For ZrSe2 (CdI2 type), the pressure was sought at which the lattice parameter a equals 3.64 Å, within 0.01 Å. The answer was obtained from MACE-MPA-0+D3(BJ) calculations in MACE. Calculations are restricted to the settings 0, 1.5, 3 and 4.5 GPa, and no others can be run.

The search was started at 0 GPa, where 3.73 Å was obtained. The run so far gave a value that is too high, and pressure usually shortens the lattice parameters. This points towards 3 GPa, which was run next and gave 3.67 Å. The last two runs, joined by a straight line, reach the target at about 4.5 GPa. The run at 4.5 GPa, the nearest available setting, gave 3.64 Å. The target of 3.64 Å is met within the tolerance, so no further runs were needed.